**The formation energy of crystals of space group Pnma and a search for a target value**

We search 10 crystals of space group Pnma for one with a formation energy of -2.641 eV/atom. A deviation of up to 0.100 eV/atom is accepted. Each candidate is calculated in turn with PBE+U in VASP 6.6.1.

The following table lists the volume per atom of the candidates. Each value is taken from earlier calculations.

```json
[
  {"candidate": "PrGd2Ru", "volume per atom (Å³)": 28.54},
  {"candidate": "LaVO3", "volume per atom (Å³)": 12.61},
  {"candidate": "EuPd2Ge", "volume per atom (Å³)": 20.07},
  {"candidate": "CoCuAgO2", "volume per atom (Å³)": 12.87},
  {"candidate": "KCr2O4", "volume per atom (Å³)": 11.38},
  {"candidate": "EuTcGe", "volume per atom (Å³)": 20.68},
  {"candidate": "LiMnPO4", "volume per atom (Å³)": 11.15},
  {"candidate": "CaMnGeO4", "volume per atom (Å³)": 13.91},
  {"candidate": "ZnFeGeO4", "volume per atom (Å³)": 11.89},
  {"candidate": "LiEuSb", "volume per atom (Å³)": 26.98}
]
```

Among crystals of space group Pnma, a larger volume per atom mostly goes with a higher formation energy. Earlier results show this. We use it to choose the next candidate.

1. The first crystal tried is LaVO3. The result is -3.284 eV/atom.
2. The value is too low. We therefore choose a crystal with a larger volume per atom. That crystal is CaMnGeO4, with 13.91 Å³. It gives -2.574 eV/atom.

This value is close enough to -2.641 eV/atom. The search is complete after two runs.